# Screening films that contain molybdenum for a given density of states near the Fermi level

Among 9 films that contain molybdenum, one with a density of states near the Fermi level of 0.926 states/eV per atom within 0.030 states/eV per atom is sought. Each candidate is calculated separately using PBE in Quantum ESPRESSO 7.5. For each candidate, the mean nearest-neighbour distance is already known from earlier calculations and is shown in the table.

| candidate | crystal structure | film | mean nearest-neighbour distance (Å) |
|---|---|---|---|
| WMo6(110) | C2/m | 8.7 Å | 2.6077 |
| HfMoSi(001) | Pnma | 8.2 Å | 2.5824 |
| MoO2(001) | P4_2/mnm | 6.4 Å | 1.8718 |
| VNi4Mo(100) | C2/m | 6.3 Å | 2.5014 |
| W2MoSi5Ge(010) | Cm | 4.6 Å | 2.5502 |
| W2MoSi6(001) | Immm | 9.7 Å | 2.5716 |
| NbMo2(0001) | CdI2 type | 8.4 Å | 2.6118 |
| Ni4ReMo(100) | C2/m | 11.5 Å | 2.5217 |
| MoSiC2(11-20) | R3m | 6.2 Å | 1.8817 |

Among films that contain molybdenum, a larger mean nearest-neighbour distance has mostly gone together with a higher density of states near the Fermi level in earlier results, and the choice was made accordingly. The search begins with MoO2(001), which gives 0.315 states/eV per atom. The value is below the target, and W2MoSi5Ge(010), with a larger mean nearest-neighbour distance of 2.5502 Å, is tried next. It gives 0.592 states/eV per atom. Too low a value calls for a larger mean nearest-neighbour distance. The next candidate, NbMo2(0001) with 2.6118 Å, gives 0.984 states/eV per atom. From the last two results, a linear estimate gives roughly 2.6027 Å for the mean nearest-neighbour distance. The candidate left that comes nearest is WMo6(110) (2.6077 Å). It gives 0.943 states/eV per atom. The search ends here, as this crystal fits the target. In total, four runs were made.